Among 14 crystals that contain caesium, we search for one with a minimum direct gap of 1.912 eV within 0.100 eV, calculating each candidate separately with PBE in CP2K. All geometries come from an earlier relaxation with r2SCAN.

For every candidate, the mean atomic mass is known in advance:

| candidate | structure | mean atomic mass (u) |
|---|---|---|
| Cs2TiCl6 | Fm-3m | 58.5 |
| Cs2Se | Fdd2 | 114.9 |
| CsRbSr2Cl6 | Amm2 | 60.6 |
| Cs3AuS | P6_3/mmc | 125.6 |
| CsLiS | P6_3/mmc | 57.3 |
| CsAlSiO4 | P6_3 | 36.0 |
| CsCu2Cl3 | Cmcm | 61.1 |
| Cs2RbAsBr6 | Fm-3m | 90.6 |
| Cs2PtC2 | P-3m1 | 97.0 |
| Cs3TaO8 | I-42m | 59.0 |
| CsTlCl3 | Fm-3m | 88.7 |
| Cs2PbF6 | Fm-3m | 65.2 |
| Cs2InAgF6 | Fm-3m | 60.2 |
| Cs2SnCl6 | Fm-3m | 66.4 |

For crystals that contain caesium, a higher mean atomic mass mostly goes with a smaller minimum direct gap, as earlier results show. We use this to choose. The first candidate is Cs2Se, whose minimum direct gap comes out as 2.073 eV. To bring the result down, the search picks a crystal with a higher mean atomic mass: Cs3AuS (125.6 u). It gives 1.847 eV. Since this crystal meets the target, the search is complete after two runs.